The task is to find which of 10 crystals that contain phosphorus has an effective hole mass of 0.327 mₑ, within 0.007 mₑ. The effective hole mass is calculated for one candidate at a time with MS2 in GPAW 26.7.0. The calculations were performed on structures previously relaxed with r2SCAN.

Values of minimum direct gap for each candidate, from earlier calculations, are listed below.

\begin{tabular}{lr}
\hline
candidate & minimum direct gap (eV) \\
\hline
GaBP2 (P3m1) & 1.602 \\
Al2SbP (P3m1) & 0.848 \\
GaB2SbP2 (P3m1) & 1.055 \\
Al8AsP7 (Cm) & 1.928 \\
Al4AsP3 (Pm) & 2.201 \\
AlPO4 (I-4) & 6.277 \\
AlB2SbP2 (P3m1) & 1.204 \\
AlTlAsP (R3m) & 0.490 \\
AlGa3P4 (Cm) & 2.228 \\
B2PN (P-4m2) & 1.753 \\
\hline
\end{tabular}

The selection uses a trend from earlier results for crystals that contain phosphorus: where the minimum direct gap is larger, the effective hole mass is mostly larger. The first candidate is GaB2SbP2. Its effective hole mass comes out as 0.263 mₑ. Too low. Moving to a larger minimum direct gap, the next run is AlB2SbP2 (minimum direct gap 1.204 eV), with a result of 0.314 mₑ. Since the value is below the target, GaBP2 is chosen next for its larger minimum direct gap of 1.602 eV. It yields 0.329 mₑ. With this result the target of 0.327 mₑ is met. This is the crystal sought.